Which of 11 crystals of three elements has a longitudinal speed of sound of 10.55 km/s, within 0.20 km/s? To answer this, PET-OMat-S+D3(BJ) calculations in UPET were run for one candidate at a time.

Values of volume per atom for all candidates were available from earlier calculations and are tabulated below.

```json
[
  {"candidate": "MgZnO2 (P3m1)", "volume per atom (Å³)": 12.0},
  {"candidate": "Cs3LiGe4 (Pnma)", "volume per atom (Å³)": 34.4},
  {"candidate": "Ga2SbAs (P3m1)", "volume per atom (Å³)": 25.9},
  {"candidate": "MnZnTe2 (Cm)", "volume per atom (Å³)": 29.4},
  {"candidate": "ZnHg2Se3 (I-4m2)", "volume per atom (Å³)": 27.1},
  {"candidate": "ZnCdSe2 (P3m1)", "volume per atom (Å³)": 25.6},
  {"candidate": "SrMgSe2 (R-3m)", "volume per atom (Å³)": 24.7},
  {"candidate": "AlHO2 (Pa-3)", "volume per atom (Å³)": 6.8},
  {"candidate": "CrSbO4 (Cmcm)", "volume per atom (Å³)": 12.5},
  {"candidate": "YInN2 (I4_1/amd)", "volume per atom (Å³)": 13.6},
  {"candidate": "CdHg4Te5 (I-4m2)", "volume per atom (Å³)": 35.1}
]
```

For crystals of three elements, earlier results indicated that the longitudinal speed of sound was mostly lower when the volume per atom was larger. Candidates were picked on that basis. First, Ga2SbAs was calculated. Its longitudinal speed of sound came out as 4.25 km/s. The result lay below the target. The next candidate, AlHO2, had a smaller volume per atom (6.8 Å³) and gave 10.58 km/s. This was the crystal sought, and the search for 10.55 km/s ended after two runs.